### Finding a target volume per atom within crystals that contain silicon

Among 13 crystals that contain silicon, I search for a volume per atom of 27.23 Å³ within 0.70 Å³, using SCAN in GPAW 26.7.0 for one candidate after another.

Each candidate's mean atomic mass is known beforehand and appears below.

| candidate | structure | mean atomic mass (u) |
|---|---|---|
| Si3Ge | Fmm2 | 39.2 |
| Ba3SiGe2Sn3 | R32 | 104.6 |
| TiSiO4 | Cmmm | 23.3 |
| CaAl2Si2 | P-3m1 | 30.0 |
| Si6SnPb | P-42m | 61.8 |
| CoSiGe | P4/nmm | 53.2 |
| SnSiO4 | F-43m | 35.1 |
| Si2GeC | P-4m2 | 35.2 |
| Zr3SiO8 | R-3m | 35.8 |
| YAl2Si2 | P-3m1 | 39.8 |
| SiSn | P3m1 | 73.4 |
| HfSiGePbO8 | P-1 | 51.2 |
| SiGe | zinc blende | 50.4 |

I chose candidates with this in mind: among crystals that contain silicon, earlier results show that the volume per atom is mostly larger where the mean atomic mass is higher.

My first calculation is for Si6SnPb and gives 23.60 Å³. Too low, so next comes SiSn with a higher mean atomic mass of 73.4 u, giving 26.93 Å³. With this result, the search is complete. This is the crystal I was after.